On the share of P replaced by Ge required for a given lattice parameter a in GaP (zinc blende)

The aim is to find the share of P replaced by Ge at which GaP (zinc blende) has a lattice parameter a of 5.453 Å, to within 0.003 Å. Calculations were carried out with PBEsol in Quantum ESPRESSO 7.5. The available settings are limited to 0, 6.25, 12.5 and 25 %.

A first calculation at 0 % gives a value of 5.439 Å.

The value from the first run, taken at an end of the range, was too low. Since the search cannot go further in that direction, it proceeds to 12.5 %, where the value is 5.469 Å.

The last two runs, joined by a straight line, point to approximately 5.8 %. At 6.25 %, the closest available setting, the value is 5.453 Å.

This value meets the target within the tolerance, and the search is therefore complete.